Among 13 crystals of space group Fdd2, the aim was to find one with a formation energy of -2.78 eV/atom within 0.08 eV/atom. The formation energy was calculated for one candidate at a time with PBE+U in VASP. For all candidates, the mean atomic mass had been determined previously. The values are listed below.

```json
[
  {"candidate": "MnAg2Ge2O6", "mean atomic mass (u)": 46.5},
  {"candidate": "V2CdP2O10", "mean atomic mass (u)": 29.1},
  {"candidate": "V2MnP2O10", "mean atomic mass (u)": 25.3},
  {"candidate": "CoAg2Si2O6", "mean atomic mass (u)": 38.8},
  {"candidate": "Cr2S2O9", "mean atomic mass (u)": 24.0},
  {"candidate": "Gd3Ni3Sb4", "mean atomic mass (u)": 113.5},
  {"candidate": "SrV2As2O10", "mean atomic mass (u)": 33.3},
  {"candidate": "SrV2P2O10", "mean atomic mass (u)": 27.4},
  {"candidate": "Gd2Mg2Al", "mean atomic mass (u)": 78.0},
  {"candidate": "Ni3PbTeO8", "mean atomic mass (u)": 49.1},
  {"candidate": "Cr2Te2O9", "mean atomic mass (u)": 38.7},
  {"candidate": "Na2MnSi2O6", "mean atomic mass (u)": 23.0},
  {"candidate": "Eu2AlPd2", "mean atomic mass (u)": 108.7}
]
```

Earlier results for crystals of space group Fdd2 showed that those with a higher mean atomic mass mostly had a higher formation energy. This guided the choice of candidates. A first calculation for Gd2Mg2Al yielded a formation energy of -0.11 eV/atom. The next candidate, Na2MnSi2O6, was chosen for its lower mean atomic mass of 23.0 u, because the previous value was too high. It gave -2.75 eV/atom. This crystal was therefore the one sought, and the search ended.